**How to set the biaxial strain in the (11-20) plane so that LiTiS2 (P-3m1) reaches a chosen density**

We want the biaxial strain in the (11-20) plane at which LiTiS2 (P-3m1) has a density of 3.29 g/cm³, give or take 0.01 g/cm³. The runs below use LDA in VASP 6.6.1. The settings available are -0.8, 0, +0.8 and +1.6 %. No other values can be run.

Starting at 0 %, the run gives 3.33 g/cm³. The value so far is too high. Since stretching a crystal usually lowers its density, the next setting to try is +1.6 %, and that gives 3.25 g/cm³. A straight line through the last two runs reaches the target at about +0.80 %. The nearest available setting is +0.8 %, which gives 3.29 g/cm³. That meets the target within the tolerance, and the search ends here.